This search covers 15 crystals of two elements. We seek a longitudinal speed of sound of 6.4 km/s within 0.2 km/s. Each candidate is calculated in turn with r2SCAN in VASP 6.6.1.

The table lists the volume per atom of each candidate, taken from earlier calculations.

```
candidate    structure  volume per atom (Å³)
YTl3        Cu3Au type                  26.5
ZrSi2             Cmcm                  16.8
CaF2              Pnma                  12.3
Si3Ge             Cmcm                  20.7
GeO2              C2/m                   9.8
CdS        zinc blende                  25.5
VRh3        Cu3Au type                  13.5
TlI          CsCl type                  38.2
Al2Ru             Cmcm                  13.7
ThPt2      cubic Laves                  19.8
CaGe2           P6_3mc                  23.5
CdS          rock salt                  20.4
WN             WC type                  10.2
TiN        zinc blende                  12.0
V2Sn            I4/mmm                  15.7
```

This trend holds for crystals of two elements in earlier results: a larger volume per atom mostly means a lower longitudinal speed of sound. It guides the next choice.

The first candidate is YTl3. Its longitudinal speed of sound comes out at 2.7 km/s.

Since this is too low, a crystal with a smaller volume per atom is taken next: CaF2, with a volume per atom of 12.3 Å³, which gives 6.2 km/s.

This crystal is the one sought, and the search stops.